For Zn2CdHgS4 (Cm), the mean nearest-neighbour distance depends on pressure. The aim is a value of 2.364 Å, within 0.002 Å. The calculations are done with Stillinger-Weber in LAMMPS 22 Jul 2025. The settings at which a calculation may be performed are restricted to 0, 1.5, 3 and 6 GPa.

The first result is 2.387 Å. It comes from the run at 0 GPa. So far the result was too high. It is known that pressure usually brings the atoms closer together. That pointed to 1.5 GPa as the next setting. The run gave 2.375 Å. Draw a straight line through the last two results. It meets the target near 2.9 GPa. The closest setting is 3 GPa, which gives 2.364 Å. The value is close enough to the target. No further runs are needed.